To find which of 12 crystals of three elements reaches a net spin moment per atom of 2.980 μB to within 0.060 μB, candidates were calculated in turn using PBE+U as implemented in VASP. The volume per atom of each candidate is known from earlier calculations and is listed in the following table.

```
candidate           volume per atom (Å³)
EuTi4O9 (Pmmn)                      13.4
BiVO4 (I4_1/a)                      13.2
EuFe10Mo2 (Immm)                    13.5
K14Co2O9 (P-3)                      21.0
Eu6Pd6P17 (I-43m)                   20.1
MnNiF4 (P-4m2)                      11.9
Gd2CdPt2 (P4/mbm)                   23.0
KMn3F7 (Imma)                       14.7
Ta4Fe3O13 (Cm)                      14.9
FeAg2F5 (I4_1/amd)                  19.0
TlNi5F12 (Cmmm)                     12.7
Sr3Fe2O5 (Immm)                     15.0
```

In earlier results for crystals of three elements, the volume per atom and the net spin moment per atom mostly rise together, and this relation guided which candidate came next. The initial candidate, Sr3Fe2O5, has a calculated net spin moment per atom of 0.000 μB. As the value is below the target, Gd2CdPt2 is chosen next for its larger volume per atom of 23.0 Å³, and it gives 2.960 μB. Its result meets the target of 2.980 μB within the tolerance, which identifies it as the crystal sought.